This search runs through 10 crystals of three elements one by one. It stops at a minimum direct gap of 0.53 eV, within 0.10 eV. All calculations use LDA in Quantum ESPRESSO 7.5. These calculations start from structures relaxed with PBE. Each candidate's mean atomic mass is listed below. No calculation is needed for it.

| candidate | structure | mean atomic mass (u) |
|---|---|---|
| HfSnTe4 | I-4 | 134.60 |
| HfTi3O8 | P-4m2 | 37.51 |
| YInTe3 | Cc | 117.31 |
| ZrSiO4 | I-4m2 | 30.55 |
| ZrHf3O8 | P-4m2 | 62.89 |
| MgCd2S3 | P6_3mc | 57.55 |
| HgPb4S5 | I-4m2 | 118.97 |
| AlInO3 | R-3c | 37.96 |
| Na2PtC2 | P-3m1 | 53.02 |
| Zn2SeS | P3m1 | 60.45 |

Earlier results cover crystals of three elements. In these, the minimum direct gap is mostly smaller where the mean atomic mass is higher. The search uses this as a guide. The opening candidate, Zn2SeS, yields 1.15 eV. That is too high. The next candidate has a higher mean atomic mass: ZrHf3O8, at 62.89 u. It gives 4.27 eV. ZrHf3O8 breaks the rule of thumb. Its result lies further from the target. So the mean atomic mass is not all that counts. We are above the target and move to a higher mean atomic mass: HfSnTe4, at 134.60 u, yields 0.51 eV. The result for HfSnTe4 is 0.51 eV, which meets the target. The search is done.